# Finding the share of Cu replaced by Ag at which CuPSe (Pnma) reaches a target density

The density of CuPSe (Pnma) depends on the share of Cu replaced by Ag. Using PBEsol in VASP, we search for the setting that brings it to 5.48 g/cm³, within 0.02 g/cm³. Runs are available at 0, 25, 50, 75 and 100 % and at no other settings.

At 50 %, the calculation yields 5.27 g/cm³. The result falls short of the target. With only one run, the direction is not yet known, so 100 % is tried next, giving 5.48 g/cm³. With this value the target of 5.48 g/cm³ is met within the tolerance, and the search is finished.